# Biaxial strain in its plane as a route to a target film height in InClO (single layer)

At which biaxial strain in its plane does the film height of InClO (single layer) reach 5.658 Å, within 0.009 Å? Calculations with PBE in GPAW answer this. Runs could be performed at -1.2, 0, +1.2 and +2.4 % and at no other settings.

The first run, at +2.4 %, gives 5.547 Å. With the first run placed at the extreme end of the range and its result too low, the search could only move in one direction. +1.2 % was therefore tried next, giving 5.603 Å. By a linear estimate from the last two runs, the target lies at about 0.0 %. At 0 %, the nearest setting available, the value is 5.661 Å. With 5.661 Å at 0 %, the search ends after three runs.